Search over biaxial strain in the (0001) plane for a prescribed minimum direct gap of AlAgS2 (P6_3/mmc)

Objective: find the biaxial strain in the (0001) plane at which the minimum direct gap of AlAgS2 (P6_3/mmc) reaches 1.98 eV within 0.01 eV. Each run is a PBEsol calculation in the unnamed code. Runs are available only at the following settings: 0, +1, +2 and +3 %.

The initial calculation at +1 % yields 1.94 eV. This is below the target. One run does not show in which direction to move, so a second run is made at 0 %. It gives 1.85 eV.

The opposite direction is required. At +2 %, the value is 1.96 eV. Moving further in the same direction, to +3 %, gives 1.98 eV. The result agrees with the target of 1.98 eV within the tolerance. The search is complete after four runs.